**Adjusting share of O replaced by S to reach a target maximum zone-centre vibration frequency in Zn3CdO4 (Amm2)**

Calculations at the PBEsol level in the unnamed plane-wave code are used here to find at which share of O replaced by S the maximum zone-centre vibration frequency of Zn3CdO4 (Amm2) equals 533 cm⁻¹, within 6 cm⁻¹. At present, the calculations can be carried out at 0, 25, 50, 75 and 100 % only.

At 75 %, the first result is 409 cm⁻¹. As the value is below the target and the direction is not yet known, a run at 25 % follows. The result is 531 cm⁻¹. Being within the tolerance, this result concludes the search.